## Finding the biaxial strain in its plane that gives MoTeSe (single layer) the band gap we want

At which biaxial strain in its plane does MoTeSe (single layer) reach a band gap of 1.271 eV, within 0.020 eV? I worked this out with GLLB-SC calculations in GPAW 26.7.0. The crystal structures were relaxed with r2SCAN before these calculations. Runs are possible at 0, +1.2, +2.4 and +3.6 % and at no setting in between.

The run at 0 % came first, with 1.642 eV. After the first result came back too high at an end of the range, the search could only go one way. +1.2 % was next in line and returned 1.508 eV. The last two runs, joined by a straight line, point to roughly +3.3 %. I used +3.6 %, the closest available, and it gave 1.266 eV. Since that falls inside the tolerance, no further runs were needed. In total it took three runs.